Which of these 10 crystals of four elements has a band gap of 1.5 eV, within 0.2 eV? To find out, we calculate the band gap candidate by candidate, with HSE03 in the unnamed plane-wave code. We take the crystal structures as relaxed earlier with r2SCAN. We already know the mean atomic mass of each crystal, and the table gives these values.

\begin{tabular}{lrr}
\hline
candidate & structure & mean atomic mass (u) \\
\hline
Sc2AlInO6 & R3 & 33 \\
Sr2NbAlO6 & P4/mmm & 39 \\
Ca2ZrHfO6 & P4/mmm & 45 \\
SrHg2AsP & P4mm & 119 \\
MgHfIn2O6 & P-3m1 & 53 \\
BaCaZr2O6 & Fm-3m & 46 \\
Zn2Cd2HgS5 & R3m & 72 \\
HfTiMo2O8 & P2/m & 46 \\
BaGe2PbO6 & P4/mmm & 59 \\
In5Sb2AsP2 & R3m & 95 \\
\hline
\end{tabular}

For crystals of four elements, earlier results suggest a simple trend: the mean atomic mass and the band gap tend to move in opposite directions, so a higher mean atomic mass mostly means a smaller band gap. We let this trend guide the search.

1. Our starting candidate is Ca2ZrHfO6. Its band gap turns out to be 4.8 eV.
2. That lies above the target, so we look for a higher mean atomic mass. The choice is In5Sb2AsP2, whose mean atomic mass is 95 u, and the result is 0.0 eV.
3. The last two results give a linear estimate. The target should lie at a mean atomic mass of about 79 u. Among those left, Zn2Cd2HgS5 is closest at 72 u. It yields 1.5 eV.

The result lies within the tolerance, which makes this the crystal sought. No further candidates need to be checked.